### Finding a crystal with a chosen mean nearest-neighbour distance among crystals that contain beryllium

There are 11 crystals that contain beryllium to choose from. We look for one with a mean nearest-neighbour distance of 2.2993 Å, within 0.0300 Å. The mean nearest-neighbour distance is calculated with rSCAN in VASP 6.6.1, one candidate at a time.

For all candidates, the mean atomic mass is known in advance. It is listed below.

```
candidate,structure,mean atomic mass (u)
BeTe,zinc blende,68.31
Be4TeSe3,P-43m,50.07
La2Be3As4,P-6m2,67.17
MgBe2P2,P-3m1,20.86
Be2C,antifluorite,10.01
BeSe,zinc blende,43.99
Y2Be3As4,P-6m2,56.06
Be4Te3Se,P-43m,62.23
BeO,wurtzite,12.51
BeO,zinc blende,12.51
BeCd2Te2S,I-4m2,86.85
```

Earlier data on crystals that contain beryllium help here. In these, the mean nearest-neighbour distance is mostly larger where the mean atomic mass is higher. This tells us which candidate to try.

The first calculation is for BeO (zinc blende). It gives 1.6416 Å.

The result is below the target. The next candidate should have a higher mean atomic mass. We take BeTe, whose mean atomic mass is 68.31 u. It gives 2.4494 Å.

The last two results give a linear estimate. The target should lie at a mean atomic mass of about 57.94 u. Among those left, Y2Be3As4 is closest at 56.06 u. It yields 2.3316 Å.

A linear estimate from the last two results points to a mean atomic mass near 52.70 u. The closest remaining candidate is Be4TeSe3 (50.07 u). The result is 2.2756 Å.

The result is close enough to the target. This crystal is the answer.